**Screening crystals of space group R3m for a chosen maximum zone-centre phonon frequency without LO shift**

We seek a crystal among 17 crystals of space group R3m with a maximum zone-centre phonon frequency without LO shift of 191.33 cm⁻¹, within 20.00 cm⁻¹. The maximum zone-centre phonon frequency without LO shift is computed for one candidate at a time. The calculations use MACE-MPA-0 in MACE.

The bulk moduli below are taken from earlier calculations, one per candidate.

```
candidate    bulk modulus (GPa)
Si6PbC7                     208
Zn4Te2SeS                    47
MnCrTe2                      37
Ni2Pd2Pt3                   206
Mg2ZnCdTe4                   37
CdSnTeSe                     39
Zn5Te4S                      46
ErTlTeSe                     34
ZrNbSiC                     148
TiSbO3                       95
MgGeSeC                      57
TlAuP2                       55
GePb5C4                      66
Al3In2As3P2                  72
Ti2TaNbCo8                  211
Si9Ge                        84
AlIn4Sb2As3                  48
```

The choice rests on earlier results for crystals of space group R3m. There, a higher bulk modulus mostly comes with a higher maximum zone-centre phonon frequency without LO shift.

The first candidate is TlAuP2. Its maximum zone-centre phonon frequency without LO shift comes out as 224.39 cm⁻¹. The value is too high. We choose Zn5Te4S, whose bulk modulus is lower, at 46 GPa. It returns 273.38 cm⁻¹. Zn5Te4S did not behave as expected. Its value moved away from the target. The bulk modulus alone does not decide the result. We continue. Since the value is too high, the next candidate has a lower bulk modulus: MnCrTe2, with 37 GPa. Result: 198.27 cm⁻¹. This matches the target of 191.33 cm⁻¹. The crystal sought is found after three runs.